**Selecting from crystals that contain boron by density**

This search looks through 12 crystals that contain boron for a density of 3.8 g/cm³, within 0.1 g/cm³. I ran PET-MAD-S 1.6 calculations in UPET for one candidate after another.

Below, each candidate is shown with its mean atomic mass, known in advance.

```json
[
  {"candidate": "InB2Sb2As", "structure": "I-4m2", "mean atomic mass (u)": 75.8},
  {"candidate": "AlGa4BN6", "structure": "P3m1", "mean atomic mass (u)": 33.4},
  {"candidate": "AlGa2BN4", "structure": "Cm", "mean atomic mass (u)": 29.2},
  {"candidate": "Y2GaBAs4", "structure": "Pm", "mean atomic mass (u)": 69.8},
  {"candidate": "Al2GaBN4", "structure": "I-42m", "mean atomic mass (u)": 23.8},
  {"candidate": "Ta3B4", "structure": "Immm", "mean atomic mass (u)": 83.7},
  {"candidate": "Ga5BAs2N4", "structure": "P3m1", "mean atomic mass (u)": 47.1},
  {"candidate": "B3SbAs2", "structure": "Imm2", "mean atomic mass (u)": 50.7},
  {"candidate": "B6AsN5", "structure": "Cm", "mean atomic mass (u)": 17.5},
  {"candidate": "VB2", "structure": "P6/mmm", "mean atomic mass (u)": 24.2},
  {"candidate": "Mg2VBO6", "structure": "R3", "mean atomic mass (u)": 20.6},
  {"candidate": "Al3B3PN5", "structure": "Cm", "mean atomic mass (u)": 17.9}
]
```

To choose among the candidates, I rely on earlier results for crystals that contain boron, which show that those with a higher mean atomic mass mostly have a higher density.

Starting candidate: AlGa4BN6, result 5.4 g/cm³.

To bring the value down, I picked Mg2VBO6, with a lower mean atomic mass (20.6 u), and got 3.6 g/cm³.

A straight line through the last two results puts the target at a mean atomic mass of about 22.0 u. Of the remaining candidates, Al2GaBN4 comes nearest (23.8 u), and it gave 4.2 g/cm³.

The search closes without a match. Judging by the guiding rule and what I have computed so far, the mean atomic mass of the wanted crystal should be between 20.6 u and 23.8 u. Among the candidates I have not yet tried, none lies in this window. The nearest value I obtained was Mg2VBO6's, at 3.6 g/cm³.